Target: a formation energy of -1.52 eV/atom, within 0.05 eV/atom, among 11 crystals that contain titanium. Calculations run one candidate at a time, with PET-MAD-S 1.6 in UPET.

The candidates, with volume per atom as known from earlier calculations:

```
candidate           volume per atom (Å³)
Ti4C3N (R-3m)                     10.055
Ti2Nb2CN3 (I4/mmm)                10.373
Ti4VC2N3 (R3m)                     9.597
Ti2WSi6 (C2/m)                    13.723
ZrTi2NbN4 (P2/m)                  10.472
ScTiCN (R3m)                      10.838
TiAl2Ag (P-6m2)                   16.305
Zr3TiN2 (Pm)                      15.128
ZrTiV2Si4 (Pmmm)                  14.437
TiAl2W (P4/mmm)                   15.575
TiNbMoSi6 (P2)                    13.824
```

Among crystals that contain titanium, a larger volume per atom has mostly gone with a higher formation energy in earlier results, so that guides which candidate to try.

TiAl2Ag is calculated first and gives -0.18 eV/atom. The value lies above the target. A smaller volume per atom is called for, and ZrTi2NbN4, at 10.472 Å³, gives -1.75 eV/atom. Linear estimate from the last two results: a volume per atom of about 11.327 Å³. Next is ScTiCN (10.838 Å³), the closest left, with -1.50 eV/atom. This is the crystal sought, and the search ends.